I wanted to find the share of Ni replaced by Co at which the lattice parameter c of Ni4Si3Ge (Pm) reaches 5.5699 Å, within 0.0200 Å, using PBEsol calculations in VASP. The available settings are limited to 0, 25, 50, 75 and 100 %, and I have no runs at any other value.

The first run, at 100 %, gave 5.9802 Å.

I started at the end of the available range and got a value that was too high. That leaves only the settings on one side, and I continued with 50 %, which gave 5.7639 Å.

A straight line through the last two runs reaches the target at about 5 %. The nearest available setting is 0 %, which gave 5.5701 Å.

The result lies within the tolerance of the target, so no further runs are needed.